The strain along [0001] under uniaxial stress at which the transverse strain of AlGa6As5P2 (R3m) attains 0.427 %, to within 0.040 %, is to be determined. For this purpose, calculations are carried out with PBEsol using VASP 6.6.1. The settings open to calculation are restricted to -2, -1, +1 and +2 %.

The starting point is +2 %, for which -0.361 % is found.

The value obtained so far is too low. Since a crystal that is stretched in one direction usually shrinks across it, the next run is made at +1 %, which gives -0.185 %.

A linear estimate from the last two runs places the target at about -2.5 %. The run is therefore made at -2 %, the nearest available setting, and yields 0.407 %.

Since this falls within the tolerance, the search is complete, three runs having been made.